Search over biaxial strain in the (001) plane for a prescribed maximum zone-centre phonon frequency without LO shift of ZnCr2O4 (spinel)

The biaxial strain in the (001) plane is varied until the maximum zone-centre phonon frequency without LO shift of ZnCr2O4 (spinel) equals 669.5 cm⁻¹ to within 2.0 cm⁻¹. Each run is a calculation with PBEsol in the unnamed plane-wave code. The set of admissible settings is restricted to -2.4, -1.2, 0, +1.2 and +2.4 %.

The first run, at +2.4 %, gives 638.6 cm⁻¹.

At the extreme setting used first, the computed value is too low. The remaining settings lie on a single side, and +1.2 % is taken next. It gives 649.4 cm⁻¹.

The straight line through the two latest results crosses the target at about −1.0 %. Accordingly, the next run is made at −1.2 %, the closest available setting. It gives 669.5 cm⁻¹.

This value agrees with the target of 669.5 cm⁻¹ within the tolerance, so no further run is required.